This part looks for a crystal among 13 crystals of space group Fmm2 whose band gap is 1.02 eV, with a tolerance of 0.07 eV. Candidates are calculated one after the other with PBE, using Quantum ESPRESSO 7.5.

Earlier calculations give the formation energy for every candidate, as shown in the following table.

| candidate | formation energy (eV/atom) |
|---|---|
| Cs2HgPdI3Cl3 | -1.0497 |
| Cs2Au2Br5F | -1.1257 |
| Cu2GeP2Cl2 | -0.1261 |
| Cu2SnP2Cl2 | -0.2082 |
| Cs2Au2Br3Cl3 | -1.0427 |
| W3Si5Ge | -0.2505 |
| Mg2Zn2TeSe2S | -0.9048 |
| Cu2SiP2Cl2 | -0.2462 |
| Sc6GaInN8 | -1.3372 |
| Ti3Co2Mo | -0.2129 |
| Cu2PbP2Cl2 | -0.2497 |
| Cd3Br3ClF2 | -1.2965 |
| W5Si7Ge3 | -0.1882 |

Among crystals of space group Fmm2, the band gap has mostly been found to decrease as the formation energy becomes higher in earlier results, so this helped decide which candidate to try next.

1. The first calculation is for Sc6GaInN8 and gives 1.29 eV.
2. The result lies above the target, so Cs2Au2Br5F is tried next, as its formation energy is higher (-1.1257 eV/atom). It gives 1.02 eV.

The result is within the tolerance, which means this crystal is the answer, found after two runs.